Calculations with rev-vdW-DF2 in VASP are used to find, among 8 crystals that contain tin, a crystal with a volume per atom of 29.76 Å³, within 0.40 Å³. The candidates are treated one at a time.

Values of the mean atomic mass, available beforehand for every candidate, are collected in the table below.

| candidate | structure | mean atomic mass (u) |
|---|---|---|
| TaPt2SnS8 | P2/m | 79 |
| CdSnTeSe | Pm | 109 |
| ZnSnO2 | P-6m2 | 54 |
| WSnTe4 | Pmn2_1 | 135 |
| SnPbCl2O2 | Pc | 71 |
| MoSn2Se6 | R-3 | 90 |
| ZrTi2SnS8 | P2 | 47 |
| MgSnF4 | Pmn2_1 | 37 |

The choice of candidates draws on earlier results for crystals that contain tin, which indicate that a higher mean atomic mass mostly goes together with a larger volume per atom.

For SnPbCl2O2, the first crystal considered, the volume per atom comes out as 21.11 Å³. To raise the result, a candidate with a higher mean atomic mass is selected, namely WSnTe4 (135 u). It yields 29.50 Å³. The deviation from the target lies within the tolerance. This crystal is accordingly the one sought, found after two runs.